**Selecting from crystals that contain indium by band gap**

The target is a band gap of 0.33 eV, within 0.03 eV, among 10 crystals that contain indium. Each candidate is calculated separately with rVV10 in Quantum ESPRESSO 7.5. Before these calculations, all structures had been relaxed with PBE+D3(BJ). The mean atomic mass of each candidate is already known:

| candidate | structure | mean atomic mass (u) |
|---|---|---|
| In8Te3Se3S2 | P3m1 | 100 |
| GaInSe2 | P-3m1 | 86 |
| InSbTe3 | R3m | 124 |
| GaInS2 | R3m | 62 |
| Ga3InTe4 | P3m1 | 104 |
| InSbS3 | C2/m | 67 |
| GaInTeSe | P-3m1 | 98 |
| GaInS2 | P-3m1 | 62 |
| GaInTe2 | P-3m1 | 110 |
| ZnIn2S4 | R3m | 60 |

For crystals that contain indium, earlier results link a higher mean atomic mass to lower values of band gap in most cases, which guides the choice of candidate. First comes InSbTe3, which gives 0.00 eV. That is too low, so a crystal with a lower mean atomic mass comes next: Ga3InTe4, with 104 u. It gives 0.00 eV. Too low. Moving to a lower mean atomic mass, the next candidate is GaInSe2 (86 u), which yields 0.26 eV. The value is too low, so InSbS3 is tried next for its lower mean atomic mass of 67 u. It gives 0.95 eV. No untried candidate has a mean atomic mass between 67 u and 86 u, the range indicated by the results and the search rule. The search therefore ends without a hit. Of the crystals tried, GaInSe2 came closest, at 0.26 eV.